This search varies the pressure for AlP (zinc blende). The target is a bulk modulus of 93 GPa, give or take 1 GPa. The calculations use PBEsol in Quantum ESPRESSO 7.5. We can run at 0, 1.5, 3 and 6 GPa. No other settings are possible.

First run: at 3 GPa, the value is 99 GPa.

The value is above the target. The direction is not yet known, so a second run follows at 6 GPa. It gives 111 GPa.

Drawing a straight line through the last two results gives about 1.5 GPa. The nearest setting we can use is 1.5 GPa. There the value is 93 GPa.

The tolerance is met, so the search ends. It took three runs in total.